Among 14 crystals that contain gallium, a crystal with a formation energy of −1.76 eV/atom ± 0.08 eV/atom is sought. Candidates are calculated one by one with TPSS in VASP 6.6.1.

For all candidates the mean atomic mass is available in advance, as listed below.

```
candidate    structure  mean atomic mass (u)
Al2Ga3InSb6       P3m1                 92.38
GaInAsP           P3m1                 72.61
GaIn5Sb3As3         Cm                102.82
GaIn5As6            Cm                 91.11
GaInO3            C2/m                 46.51
GaAlN2           P-4m2                 31.18
Ga6SbP5           P3m1                 57.91
Ga3As2P           Imm2                 65.00
LiGaO2        I4_1/amd                 27.17
YSc2GaN4          R-3m                 38.07
Ga3InO6             Cm                 42.00
Ga3B2N5          I-4m2                 30.08
Ga2Si2O7          C2/m                 27.96
AlGaSbP           Pmm2                 62.36
```

Earlier results for crystals that contain gallium show that those with a higher mean atomic mass mostly have a higher formation energy. This guides the choice of candidates.

The first candidate is Ga2Si2O7. Its formation energy comes out as −2.38 eV/atom.

Below target, so the next choice is Ga3InO6, with a higher mean atomic mass of 42.00 u. It yields −1.77 eV/atom.

This meets the target within the tolerance, and the search among the crystals ends here.